The aim is to find which of 8 point defects in crystals that contain boron has a defect formation energy of 4.77 eV, within 0.20 eV. The defect formation energy is calculated with r2SCAN+rVV10 in the unnamed plane-wave code, one candidate at a time.

The following table summarizes the maximum shift of a host atom of the candidates, as obtained in earlier calculations.

| candidate | crystal structure | defect | max. shift of a host atom (Å) |
|---|---|---|---|
| LaIr3B2 | P6/mmm | La vacancy, cell of 35 atoms | 0.38 |
| BN | zinc blende | N vacancy, cell of 31 atoms | 0.05 |
| InBP2 | P3m1 | P vacancy (4-fold site), cell of 35 atoms | 0.40 |
| BP | P6_3/mmc | B vacancy, cell of 47 atoms | 0.06 |
| B6PN5 | P31m | B vacancy (next to 3 N), cell of 35 atoms | 0.45 |
| Sc3Al3GaIn4BN12 | P3 | Li interstitial, cell of 25 atoms | 0.23 |
| Mg3BN3 | P4/mmm | Mg vacancy (4-fold site), cell of 55 atoms | 0.13 |
| Mg6Zn2BN | P4/mmm | B vacancy, cell of 39 atoms | 0.14 |

Earlier results for point defects in crystals that contain boron show that those with a larger maximum shift of a host atom mostly have a lower defect formation energy. This guides the choice of candidates. The first calculation is made for the N vacancy in BN and yields 5.76 eV. This is too high, so the next candidate should have a larger maximum shift of a host atom: the Mg vacancy in Mg3BN3, with 0.13 Å. It gives 4.84 eV. Since this result is within the tolerance of the target value, the search among the candidates is complete.